## Finding the biaxial strain in the (0001) plane that gives Ge3Sn (R3m) a chosen density

For Ge3Sn (R3m), we look for the biaxial strain in the (0001) plane that gives a density of 5.376 g/cm³ (within 0.008 g/cm³). Calculations with PBEsol in VASP will tell us. The available settings are -1, -0.5, 0, +0.5 and +1 %. No values in between can be computed here.

Run one, at 0 %, gives 5.434 g/cm³. Physics tells us that stretching a crystal usually lowers its density. The value is too high, so we step to +1 %. The result is 5.352 g/cm³. Draw a straight line through the last two runs. It reaches the target at about +0.71 %. The nearest available setting is +0.5 %. It gives 5.393 g/cm³. The search ends without a match. Settings +0.5 % and +1 % are neighbours, and the target of 5.376 g/cm³ falls between their results. Neither result is close enough. The nearer one is +0.5 %, at 5.393 g/cm³. Drawing a straight line between them, we would expect the target at about +0.71 %.

Below, each run appears once, in the order in which it was made.

| strain (%) | density (g/cm³) |
|---|---|
| 0 | 5.434 |
| 1 | 5.352 |
| 0.5 | 5.393 |